What we want is the strain along [010] under uniaxial stress at which CoNi6PtSi4 (Pm) has a mean nearest-neighbour distance of 2.323 Å, give or take 0.001 Å. To find it, we run MACE-MPA-0 calculations in MACE 0.3.16. The runs available to us cover -0.8, 0, +0.8 and +1.6 %, and nothing in between.

The first run, at +0.8 %, gives 2.328 Å. With the value too high, and given that stretching a crystal usually moves its atoms apart, the next setting to try is −0.8 %. It gives 2.319 Å.

A linear estimate from the last two runs points to about −0.09 %. Taking the nearest available setting, 0 %, we get 2.324 Å. Close enough to 2.323 Å, and the search ends after three runs.